Task: among 11 crystals of four elements, locate one whose band gap lies within 0.10 eV of 3.10 eV. Each candidate gets its own r2SCAN calculation in the unnamed code.

For guidance we list the known mean atomic mass of each candidate:

```
candidate    structure  mean atomic mass (u)
KCSN              Pbcm                 24.29
Ba2TiTaO6        Fm-3m                 59.95
GaAuTeSe        P4/mmm                118.32
In4SbAs2P         Amm2                 95.23
ScAlBN3           P3m1                 20.79
HfTaVC2            R3m                 86.88
Hf2TiCrN4         P2/m                 64.11
Al2In3Sb4As       Imm2                 96.04
Lu2Si3N4O3     P-42_1m                 44.85
V2MnCoSb2          R3m                 76.55
Mg2Zn2CdS5        Imm2                 45.21
```

Within crystals of four elements, earlier results show that a higher mean atomic mass mostly means a smaller band gap. The search relies on this rule for these crystals only. We start with HfTaVC2 and get 0.00 eV. That is too low, so we move to a crystal with a lower mean atomic mass: KCSN, at 24.29 u. It gives 4.52 eV. The linear estimate from the last two results points to a mean atomic mass near 43.95 u. The closest remaining candidate is Lu2Si3N4O3, at 44.85 u. Result: 3.11 eV. This crystal fits 3.10 eV, so the search closes after three runs.